The aim is a strain normal to the plane of -0.879 % for AlPO4 (I-4), within 0.090 %. The biaxial strain in the (001) plane required is searched for with r2SCAN in the unnamed plane-wave code. No settings other than -2, -1, +1 and +2 % were considered in the runs.

The first calculation, at +1 %, results in -0.430 %.

It is known that a crystal that is stretched in a plane usually gets thinner across it. As the current value is too high, +2 % is run next and gives -0.844 %.

With -0.844 % at +2 %, the target is reached, and the search is completed after two runs.